# Finding a target formation energy among crystals that contain molybdenum

Question: which of 10 crystals that contain molybdenum has a formation energy of -0.7090 eV/atom, within 0.0200 eV/atom? Formation energy was calculated one candidate at a time with PET-OMat-S in UPET 0.3.1. For reference, here is the mean nearest-neighbour distance of every candidate, taken from earlier calculations:

| candidate | structure | mean nearest-neighbour distance (Å) |
|---|---|---|
| NiMoGe4 | R-3m | 2.5002 |
| ZrMo2CN2 | I4/mmm | 2.1472 |
| AlGaMo6 | Pm-3 | 2.5463 |
| HfMo2N | Cmmm | 2.1452 |
| W4MoAs4C | P3m1 | 2.4714 |
| WMo2C3 | P-6m2 | 2.2006 |
| W5MoN6 | P-6m2 | 2.1927 |
| ZrCrMoN3 | Imm2 | 1.9629 |
| CoNi2Mo2Si4 | P3m1 | 2.3546 |
| W5Mo3N8 | C2/m | 2.1736 |

For crystals that contain molybdenum, previous results show a trend: larger mean nearest-neighbour distance, mostly higher formation energy. The choice of candidates follows it. The first run, for ZrMo2CN2, gives -0.4681 eV/atom. The result is too high. ZrCrMoN3, whose mean nearest-neighbour distance is 1.9629 Å and so smaller, gives -0.7046 eV/atom. This crystal meets the target within the tolerance. Total: two runs.